## Setting the lattice parameter a of AlAgTe2 (I-42d) by means of the pressure

At what pressure does the lattice parameter a of AlAgTe2 (I-42d) come to 6.297 Å, within 0.007 Å? Calculations with PBEsol in Quantum ESPRESSO 7.5 provide the answer. I could run the calculations only at the following settings: 0, 1.5, 3 and 4.5 GPa.

A first run at 4.5 GPa resulted in 6.160 Å. It is known that pressure usually shortens the lattice parameters. Because the current value was too low, this pointed to 3 GPa as the next setting, and the run there gave 6.199 Å. According to a linear estimate, the target lies at about −0.8 GPa. The run at 0 GPa, as close to this as the settings allow, gave 6.298 Å. This falls within the tolerance, and the search was complete.